Aim: find the biaxial strain in the (010) plane at which B6PN5 (Cm) has a band gap of 1.458 eV, within 0.020 eV, using r2SCAN in the unnamed code. Settings are limited to -2, -1, 0, +1 and +2 %.

The first run, at 0 %, gives 1.657 eV. The result is too high. To find the direction, a second run is made at +2 %, which gives 1.452 eV. With this result inside the tolerance, the search is complete. By interpolation between runs, the value 1.458 eV falls at about +1.94 %.